Finding the biaxial strain in the (001) plane that gives Al3GaSb4 (P-43m) a chosen strain normal to the plane

The question is which biaxial strain in the (001) plane brings the strain normal to the plane of Al3GaSb4 (P-43m) to −1.43 %, within 0.20 %. Calculations with PBEsol in ABINIT answer it. Runs are possible only at -2, -1, +1 and +2 %.

First setting: −1 %. Result: 0.96 %. The value so far is too high. It is known that a crystal that is stretched in a plane usually gets thinner across it. This points to +2 %. The run there gave −1.99 %. A straight line through the last two runs reaches the target near +1.4 %. The nearest available setting is +1 %. It gives −0.98 %. The search finds no suitable setting. +1 % and +2 % are adjacent, and −1.43 % lies between their results. Both miss the tolerance. The best of the two is +1 %, at −0.98 %. A linear estimate places the target at about +1.4 %.

All runs appear below in the order in which they were made.

\begin{tabular}{lr}
\hline
strain (\%) & normal strain (\%) \\
\hline
-1 & 0.96 \\
2 & -1.99 \\
1 & -0.98 \\
\hline
\end{tabular}